The task: find the pressure at which ZrO2 (fluorite) has a volume per atom of 10.65 Å³, within 0.02 Å³. We use PBEsol in VASP for each run. Keep the available settings in mind. They are 0, 3, 6, 9 and 12 GPa, and nothing in between.

First run: at 0 GPa, we get 10.84 Å³. With the value too high, we look to what we know: pressure lowers the volume per atom. This points to 3 GPa, which gives 10.72 Å³. A straight line through the last two points meets the target at roughly 4.8 GPa. So we try 6 GPa next. The result is 10.60 Å³. Here the search ends without a match. Between the neighbouring settings 3 GPa and 6 GPa, the results bracket 10.65 Å³. Neither is close enough. The closer one is 6 GPa, at 10.60 Å³. A straight-line estimate puts the target at roughly 4.7 GPa.